### Search over biaxial strain in the (11-20) plane for a chosen band gap of CdTe (wurtzite)

This search determined the biaxial strain in the (11-20) plane at which the band gap of CdTe (wurtzite) equalled 1.388 eV within 0.010 eV, using r2SCANh+SOC in the unnamed code. Calculations could be carried out only at 0, +1, +2 and +3 %.

The run at 0 % came first and gave 1.456 eV. The value from the first run was too high, and that run had already used a setting at the limit of the range. This left settings on one side only. The run with +1 % gave 1.385 eV. This lay within the tolerance, and no further settings were tried. Interpolated between the runs, 1.388 eV itself would have been obtained at about +0.96 %.